## The density across crystals of space group I4/mmm and the search for a target value

The target is a density of 15.7 g/cm³, within 0.2 g/cm³, among 10 crystals of space group I4/mmm. We evaluate the candidates singly with MACE-MPA-0 in MACE 0.3.16.

The known mean atomic mass of all candidates appears in the table below.

| candidate | mean atomic mass (u) |
|---|---|
| SmMn2Si2 | 63.3 |
| Na12I2BrClO4 | 35.5 |
| Co4Pd | 68.4 |
| LuPd2Si2 | 88.8 |
| BaAl4 | 49.1 |
| LuAu2 | 189.6 |
| Cu3Sn | 77.3 |
| CaRh2P2 | 61.6 |
| ScCu2PS2 | 44.5 |
| Pb5Se3S2 | 133.7 |

The choice follows a trend in earlier results for crystals of space group I4/mmm: a higher mean atomic mass usually comes with a higher density.

The first candidate is Na12I2BrClO4, and its density comes out as 2.8 g/cm³.

Since the value lies below the target, we choose a higher mean atomic mass and calculate LuAu2 (189.6 u), which gives 15.6 g/cm³.

This crystal meets 15.7 g/cm³, and the search concludes.